The question was at which pressure the volume per atom of YScGaN3 (Imm2) reached 11.83 Å³, within 0.03 Å³. We answered it with r2SCAN calculations in VASP 6.6.1. Runs were possible only at 0, 2.5, 5, 7.5 and 10 GPa.

We started at 0 GPa. The result was 11.99 Å³. We had a value that was too high. The physics was clear: pressure lowers the volume per atom. So 5 GPa came next. Its result was 11.70 Å³.

The linear estimate from the last two runs was about 2.8 GPa. The nearest setting we could use was 2.5 GPa. There the value was 11.84 Å³. That fell within the tolerance. No further run was needed.